## Strain along [0001] under uniaxial stress as a means to set the transverse strain of Hg5Se4S (R3m)

At which strain along [0001] under uniaxial stress does the transverse strain of Hg5Se4S (R3m) reach 0.27 %, within 0.06 %? We answer this with Stillinger-Weber calculations in LAMMPS. The accessible settings are restricted to -2, -1, +1 and +2 %.

We begin at -2 % and obtain 0.63 %. Because a crystal that is stretched in one direction usually shrinks across it, a value that is too high points to +1 %. It gives -0.30 %. The last two results, joined by a straight line, meet the target near -0.8 %. At -1 %, the closest available setting, the value is 0.31 %. This is within tolerance, and the search ends.